Determination of the biaxial strain in the (0001) plane that gives MoTeSe (R3m) a specified band gap

To establish the biaxial strain in the (0001) plane that gives MoTeSe (R3m) a band gap of 1.05 eV, within 0.01 eV, a series of HSE06@PBE calculations is run in GPAW 26.7.0. The crystal structures had been relaxed with PBE+D3(BJ) beforehand. Calculations are available only at -2.4, -1.2, 0, +1.2 and +2.4 %.

Starting at +1.2 %, the calculation gives 0.89 eV.
Since the result falls short of the target and the direction of the dependence is not yet known, a further run follows at 0 %. The result there is 0.94 eV.
On a linear estimate from the last two points, the target would be met at about −2.6 %. A run at −2.4 %, the nearest setting available, gives 1.05 eV.
This meets the target of 1.05 eV. The search ends at −2.4 %, with 1.05 eV, after three runs.